The task is to find, among 10 crystals of space group I4/mmm, one whose volume per atom is 18.47 Å³, within 0.60 Å³. I calculate candidates one by one with PBE in VASP. I start from the known mean atomic mass of the candidates, listed here.

| candidate | mean atomic mass (u) |
|---|---|
| Hf2NbO2 | 96.38 |
| Hf3SnS4 | 97.80 |
| Ge2BiO2 | 77.25 |
| AlGa2N3 | 34.74 |
| Mg3CdS4 | 39.20 |
| Si4Ge | 36.99 |
| Si4S | 28.88 |
| Sn3Te | 120.93 |
| Zn2BeS2O | 36.65 |
| Rb | 85.47 |

For crystals of space group I4/mmm, earlier results show the mean atomic mass and the volume per atom mostly rising together. I use this to pick the next candidate.

The first candidate is Si4S, with a volume per atom of 16.52 Å³.

The value is too low. Next is AlGa2N3, with a higher mean atomic mass of 34.74 u, and it gives 9.33 Å³.

Against the rule of thumb, AlGa2N3 takes me further from the target. Clearly more than the mean atomic mass matters. Since the result lies below the target, I pick Mg3CdS4, whose mean atomic mass is higher at 39.20 u. It gives 18.65 Å³.

It falls within the tolerance, so this crystal is the one, found after three runs.